The task is to find the biaxial strain in the (001) plane at which the volume per atom of Ti2SiGe (Pmmm) reaches 15.411 Å³, within 0.004 Å³. This is determined by calculations with PBE in Quantum ESPRESSO. Permitted settings for the runs: -0.5, 0, +0.5 and +1 %.

The first run, at 0 %, gives 15.461 Å³. Given that the present value is too high and that stretching a crystal usually gives it more volume, the appropriate next setting is -0.5 %. It gives 15.410 Å³. This is within the tolerance, and the search ends. Interpolated between the calculated settings, the point at which the value equals 15.411 Å³ lies at about -0.490 %.